# Finding a target mean nearest-neighbour distance among crystals that contain barium

We search among 12 crystals that contain barium for one with a mean nearest-neighbour distance of 2.2374 Å. A difference of 0.0300 Å is allowed. Each candidate is calculated in turn with PBE in CP2K.

The known values of the mean atomic mass are these:

\begin{tabular}{lrr}
\hline
candidate & structure & mean atomic mass (u) \\
\hline
Ba2WTeO8 & I-4 & 60 \\
BaSrTiSnO6 & Pmmm & 49 \\
BaSrHfSnO6 & Pmmm & 62 \\
Ba2HfS4 & I4/mmm & 83 \\
KBa6Sc & P-6m2 & 114 \\
BaCo2CN & Fmmm & 56 \\
BaPtP & P2\_13 & 121 \\
Ba2ScNbO6 & P4/mmm & 51 \\
BaReO3 & cubic perovskite & 74 \\
BaSr3Sn4O12 & Im-3m & 53 \\
BaSrPt2P2 & P-3m1 & 113 \\
Ba2MgF6 & P-3m1 & 46 \\
\hline
\end{tabular}

For crystals that contain barium, earlier results link mean atomic mass and mean nearest-neighbour distance. Where the mean atomic mass is higher, the mean nearest-neighbour distance is mostly larger too. This helps us pick candidates. We start with BaPtP. The result is 2.6503 Å. Too high. We need a lower mean atomic mass, so we take BaSrPt2P2 (113 u). It gives 2.7279 Å. Against the rule of thumb, BaSrPt2P2 takes us away from the target. The mean atomic mass is not the only factor. The search continues. Since the value lies above the target, we turn to a crystal with a lower mean atomic mass, namely Ba2HfS4 with 83 u, and obtain 2.6937 Å. This lies above the target. So we move to a lower mean atomic mass. BaSrHfSnO6 has 62 u and gives 2.2470 Å. This is the crystal we want. It took four runs to find it.